## Target Young's modulus: a search among crystals that contain indium

Among 11 crystals that contain indium, we look for one whose Young's modulus lies within 10 GPa of 220 GPa. The calculations use UPET 0.3.1 at the PET-OMat-S+D3(BJ) level, one candidate at a time. Each candidate's mean nearest-neighbour distance has already been calculated. The values are summarised in the table below.

```
candidate      structure  mean nearest-neighbour distance (Å)
InBi2SbTe3Se3         Cm                                2.871
LaInSe3             Pnma                                2.764
Sc4InN5             Immm                                2.227
InSe                C2/m                                2.680
In6As5N             P31m                                2.446
ScInN2            P4/mmm                                2.285
Al2InSb2As            Cm                                2.567
YScIn2N4             R3m                                2.317
Ga3InAs4           P-4m2                                2.491
Ga4In4Se5S3         P3m1                                2.526
In2SeS              Pnma                                2.573
```

Earlier results for crystals that contain indium show that those with a larger mean nearest-neighbour distance mostly have a lower Young's modulus, and this guides the choice of the next candidate. For the first candidate, In6As5N, the result is 67 GPa. As the value falls short of the target, a crystal with a smaller mean nearest-neighbour distance is chosen next. This is ScInN2, at 2.285 Å, and the result is 293 GPa. Linear estimate for the mean nearest-neighbour distance at the target: about 2.337 Å. Nearest remaining candidate: YScIn2N4, at 2.317 Å, giving 257 GPa. After three runs, the workflow stops without finding a suitable crystal. The rule that guided the search, taken together with the values obtained, places the required mean nearest-neighbour distance between 2.317 Å and 2.446 Å. No untried candidate lies within that interval. The nearest value came from YScIn2N4, with 257 GPa.